Search over strain along [0001] under uniaxial stress for a specified volume per atom of Ti3SeS2 (P-6m2)

The aim is to establish, by PET-OMat-S calculations in UPET, the strain along [0001] under uniaxial stress at which the volume per atom of Ti3SeS2 (P-6m2) equals 15.667 Å³ to within 0.007 Å³. Calculations can only be run at the following settings: -1, -0.5, 0, +0.5 and +1 %.

The first run, at 0 %, gives 15.697 Å³. The result stands too high, and stretching a crystal usually gives it more volume. On that basis -0.5 % is chosen next and gives 15.666 Å³. The value falls within tolerance, which concludes the search after two runs.